### Search for a target formation energy among crystals that contain lead

The question is which of 12 crystals that contain lead has a formation energy of -0.48 eV/atom, within 0.10 eV/atom. The formation energy is calculated with PBEsol in VASP, one candidate at a time. The table below lists the candidates together with their volume per atom, taken from earlier calculations.

```
candidate,volume per atom (Å³)
Zn5PbTe3Se3 (P3m1),27.151
BaSn2PbS4 (C2/m),26.395
Si3Ge4Pb (P3m1),23.398
ZnPbSeS (P4/mmm),22.410
MgZnPb2Sb4 (I-4),34.145
Y2ZrPbO6 (I-42m),14.244
CdPbTe2 (Fd-3m),30.081
MgZr2PbS6 (Pmm2),27.085
VPbS2 (P6_3/mmc),19.482
HgSnPb3S5 (I4mm),24.376
LaTiAlPbO6 (F-43m),11.376
Pb4TeS3 (Cm),33.508
```

For crystals that contain lead, earlier calculations indicate that the formation energy is mostly higher where the volume per atom is larger. The search made use of this.

1. A calculation for MgZnPb2Sb4, the first candidate, yields 0.06 eV/atom.
2. As the value is above the target, Pb4TeS3 is chosen next for its smaller volume per atom of 33.508 Å³, and it gives -0.36 eV/atom.
3. The result lies above the target, and the search moves to a smaller volume per atom. For Zn5PbTe3Se3 (27.151 Å³) the calculation yields -0.43 eV/atom.

The target is reached by Zn5PbTe3Se3, whose value is -0.43 eV/atom.